# Search over share of V replaced by Ti for a chosen volume per atom of VO2 (P4_2/mnm)

I search for the share of V replaced by Ti that gives VO2 (P4_2/mnm) a volume per atom of 9.747 Å³ (tolerance 0.030 Å³), calculating with r2SCAN in VASP 6.6.1. Runs are possible at 0, 25, 50, 75 and 100 % only, so I have to work with those points.

At 25 % the first run gives 9.953 Å³. Too high. With a single run I cannot tell the direction, so I make a second run at 0 %, which gives 9.763 Å³. This is close enough to 9.747 Å³, and the search ends.